The question is this. At which thickness of a film with (001) faces does the work function of NbC (rock salt) reach 3.45 eV, within 0.02 eV? Calculations with PBEsol in Quantum ESPRESSO will answer it. Calculations are available only at the following settings: 4.4, 6.7, 8.9 and 11.1 Å.

The first setting is 8.9 Å. It gives 3.66 eV.

So far the value is too high. To learn which way to go, we calculate at 4.4 Å as well. This gives 3.46 eV. That value falls within the tolerance, and the search stops here.